KLaTi2O6 (Amm2), band gap. Want 2.180 eV, within 0.020 eV. Will scan strain along [001] under uniaxial stress. PBE calculations in GPAW 26.7.0. Settings are limited to -2, -1, 0, +1 and +2 %. Other values cannot be run.

Started at -2 %. Result: 1.892 eV. The value from the first run was too low. That run was already at an end of the available settings. So the search moves to the one side left. Next is 0 %, with 2.102 eV. By a straight line through the last two points, the target lies at about +0.7 %. The run at +1 %, the closest setting available, gives 2.189 eV. +1 % works. Value 2.189 eV, on target. Three runs in all.

All runs so far, in the order they were made:

\begin{tabular}{lr}
\hline
strain (\%) & band gap (eV) \\
\hline
-2 & 1.892 \\
0 & 2.102 \\
1 & 2.189 \\
\hline
\end{tabular}